For 10 crystals that contain manganese, the question is which one has a formation energy of -0.792 eV/atom, give or take 0.080 eV/atom. The formation energy of each candidate is calculated in turn with r2SCAN in VASP.

Earlier calculations give the mean nearest-neighbour distance for every candidate, as listed here.

```
candidate            mean nearest-neighbour distance (Å)
MnCdSe2 (P-3m1)                                     2.77
SrMnSn2 (I4/mmm)                                    3.03
Mn4Hg2SeS5 (P3m1)                                   2.48
ThMn2 (I4/mmm)                                      2.76
MgMn6Ge3Sn3 (P-6m2)                                 2.65
MnAl2 (P4/mmm)                                      2.52
BaSrMn2O6 (P-3m1)                                   2.07
MnSnO3 (R-3)                                        2.06
MgMn6Ge6 (P6/mmm)                                   2.55
MnGeO3 (R3c)                                        1.92
```

Among crystals that contain manganese, a larger mean nearest-neighbour distance has mostly gone with a higher formation energy in earlier results, and the search uses this as a guide.

Starting with MnSnO3, the calculation gives -1.917 eV/atom.

Too low. The search turns to Mn4Hg2SeS5, whose mean nearest-neighbour distance of 2.48 Å is larger, and finds -0.760 eV/atom.

This crystal is the one that was looked for, found after two runs.